## The electron affinity across sheets that contain gallium and the search for a match

The question here is which of 8 sheets that contain gallium has an electron affinity of 4.269 eV to within 0.050 eV. We calculate the electron affinity candidate by candidate with PBE, using CP2K.

For reference, the table below lists the mean nearest-neighbour distance of each candidate, taken from earlier calculations.

| candidate | mean nearest-neighbour distance (Å) |
|---|---|
| GaN | 1.861 |
| GaInTe2 | 2.732 |
| GaTeCl | 2.354 |
| Ga3P2N | 2.004 |
| GaP | 2.266 |
| GaClO | 2.319 |
| GaGeBiSe4 | 2.644 |
| NaGaI4 | 2.876 |

Earlier results for sheets that contain gallium show that those with a larger mean nearest-neighbour distance mostly have a larger electron affinity, and we use this to guide the choice among them.

The first candidate is Ga3P2N, with an electron affinity of 3.970 eV. To bring the result up, we pick a crystal with a larger mean nearest-neighbour distance, namely GaP (2.266 Å), and obtain 4.301 eV. The result falls within the tolerance, so this is the crystal the search was after.